**Search over share of Se replaced by S for a target lattice parameter a in GaSe (single layer)**

Calculations with PBE in GPAW were used to determine at which share of Se replaced by S the lattice parameter a of GaSe (single layer) comes to 3.66 Å, within 0.01 Å. Runs are available at 0, 16.7, 66.7, 83.3 and 100 % and at no other settings, which means the setting in question can only be one of these.

The initial run is made at 0 % and gives 3.85 Å. The first run sat at one end of the available settings, and its value came out too high. That left settings on one side only, so the search moved to 16.7 %, which gave 3.82 Å. The last step went in the right direction but not far enough, so the next run goes further, to 66.7 %, and gives 3.72 Å. From a straight line through the last two runs, the target should be reached at about 97 %. The next run is therefore made at 100 %, the nearest setting available, and gives 3.66 Å. After four runs, the setting 100 % gives 3.66 Å and thus meets the target of 3.66 Å.